Which shear strain between [1-100] and [0001] brings the mean nearest-neighbour distance of Hf3Nb2CN4 (R-3m) to 2.1820 Å, within 0.0020 Å? PET-OMAD-S calculations in UPET give the answer. Calculations can be done at 0, +1.8, +3.6 and +5.4 % and at no other settings.

A first run at 0 % yields 2.2122 Å. Because the first run already sits at the end of the available range and its result is too high, the search continues on the one remaining side with +1.8 %, which yields 2.1971 Å. The linear estimate from the last two runs is about +3.6 %, so the next run is at +3.6 %, the nearest setting: 2.1819 Å. The result is within tolerance, which ends the search after three runs.